# Biaxial strain in the (0001) plane as a control on the minimum direct gap of K3P (P6_3/mmc)

For K3P (P6_3/mmc), the question is which biaxial strain in the (0001) plane yields a minimum direct gap of 0.72 eV within 0.01 eV. Calculations with HSE06, carried out in Quantum ESPRESSO, provide the answer. The crystal structures entering these calculations had been relaxed with r2SCAN in a prior step. No settings other than 0, +1.2, +2.4 and +3.6 % were considered in the runs.

We begin at 0 %, where the calculation yields 0.90 eV. A value that is too high at the very end of the range leaves only one direction open. The search accordingly moves to +2.4 %, where the result is 0.78 eV. A linear estimate from the last two results places the target near +3.6 %. We therefore run at +3.6 %, the closest available setting, and obtain 0.72 eV. The value falls within the tolerance, and the search stops here, having used three runs.